# Solution: choosing the biaxial strain in the (10-10) plane that gives Se (P3_221) its wanted volume per atom

Question: which biaxial strain in the (10-10) plane gives Se (P3_221) a volume per atom of 24.979 Å³, within 0.050 Å³? It is answered by runs with PET-OMat-S+D3(BJ) in UPET. The setting must be one of -3.6, -2.4, -1.2 and 0 %, as no other runs are possible.

The first run, at 0 %, gives 25.299 Å³. The value so far is too high. Since stretching a crystal usually gives it more volume, the next setting is −1.2 %, which gives 25.087 Å³. The last step went the right way but not far enough, so the next run is at −2.4 %, further on. It gives 24.853 Å³. As the target of 24.979 Å³ sits between the results of the neighbouring settings −2.4 % and −1.2 % and neither is within the tolerance, no setting fits. −1.2 % is the closer of the two, at 25.087 Å³. Drawing a straight line between the two results, the target would be met at about −1.8 %.